# A scan over the pressure to reach a wanted density for AuPdSn2 (P-31m)

Using VASP with PBEsol, we search for the pressure at which AuPdSn2 (P-31m) has a density of 11.101 g/cm³, to within 0.030 g/cm³. Runs can be done at 0, 2, 4 and 6 GPa, but not at any setting in between or beyond.

Our starting point is 0 GPa, which gives 10.722 g/cm³.

The current result is too low. Given that pressure raises the density, the setting 4 GPa is the sensible next step, and it yields 11.091 g/cm³. This result is close enough, so no further runs are needed.